Locating the biaxial strain in the (001) plane that yields a desired mean nearest-neighbour distance for Li4CrFe3O8 (P2/m)

Using the chgnet package with CHGNet 0.3.0, we search for the biaxial strain in the (001) plane that brings the mean nearest-neighbour distance of Li4CrFe3O8 (P2/m) to 2.056 Å within 0.001 Å. Calculations are available only at -2.4, -1.6, -0.8 and 0 %.

Starting from 0 %, the calculation gives 2.077 Å. The value obtained so far is too high. It is known that stretching a crystal usually moves its atoms apart, so the search moves to −0.8 % and obtains 2.071 Å. A straight line through the last two runs reaches the target at about −2.80 %. The nearest available setting, −2.4 %, gives 2.056 Å. The result is close enough to the target of 2.056 Å, so no further runs are needed.